## Films with (100) faces that contain sulfur: selection by ionisation energy

Which of 8 films with (100) faces that contain sulfur has an ionisation energy of 6.26 eV, within 0.03 eV? The ionisation energy is calculated with HSE06@PBE in GPAW, one candidate at a time. The structures used were those relaxed previously with r2SCAN, a separate method.

Values of band gap from prior calculations are available for all candidates:

```
candidate       crystal structure    film  band gap (eV)
Cd3TeSeS(100)                Imm2   6.5 Å            2.0
CdHgS2(100)                Pca2_1   7.2 Å            2.2
BaLi2GeS4(100)              I-42m  16.7 Å            3.2
InAgS2(100)                Pna2_1  10.5 Å            1.9
LaHS(100)                  P4/nmm  12.2 Å            1.7
MgCd2S3(100)               Pmn2_1   6.1 Å            3.1
InTlS2(100)                I4/mcm  15.5 Å            1.6
Cd2SeS(100)                Pmn2_1   4.3 Å            2.8
```

Earlier results for films with (100) faces that contain sulfur show that those with a larger band gap mostly have a higher ionisation energy. This guides the choice of candidates. First, MgCd2S3(100) is calculated, giving 6.71 eV. This is too high, so a crystal with a smaller band gap is taken next: Cd2SeS(100), whose band gap is 2.8 eV. It gives 6.47 eV. As the value is above the target, CdHgS2(100) is tried next, having a smaller band gap (2.2 eV). It yields 6.45 eV. The result exceeds the target, so the search turns to a smaller band gap. With Cd3TeSeS(100), whose band gap is 2.0 eV, the value is 5.84 eV. Status: no match. Wanted band gap: between 2.0 eV and 2.2 eV, as inferred from the results so far and the search rule. Untried candidates in that range: none. Closest result: CdHgS2(100), 6.45 eV.